### Looking through crystals with the cubic perovskite structure for a crystal of the right lattice parameter a

Out of 11 crystals with the cubic perovskite structure, which one has a lattice parameter a of 3.75 Å, to within 0.08 Å? I calculated the candidates one by one with PBE+D3 in CP2K 2026.2. The table below lists the mean atomic mass of each candidate, which is known in advance.

| candidate | mean atomic mass (u) |
|---|---|
| TlPbI3 | 158.5 |
| RbPbI3 | 134.7 |
| CsPbF3 | 79.4 |
| CsSnI3 | 126.5 |
| CsPbBr3 | 116.0 |
| CsPbCl3 | 89.3 |
| CsPbI3 | 144.2 |
| LaAlO3 | 42.8 |
| CsCdBr3 | 97.0 |
| CsGeI3 | 117.2 |
| CsCdH3 | 49.7 |

Among crystals with the cubic perovskite structure, the earlier results show a trend: a higher mean atomic mass mostly comes with a larger lattice parameter a. This tells us where to look. Starting with RbPbI3, the calculated lattice parameter a is 6.30 Å. The value is above the target. A crystal with a lower mean atomic mass is needed, so I took LaAlO3 (mean atomic mass of 42.8 u), and it gives 3.80 Å. With this result the crystal counts as a match for 3.75 Å, and no further candidates need to be checked.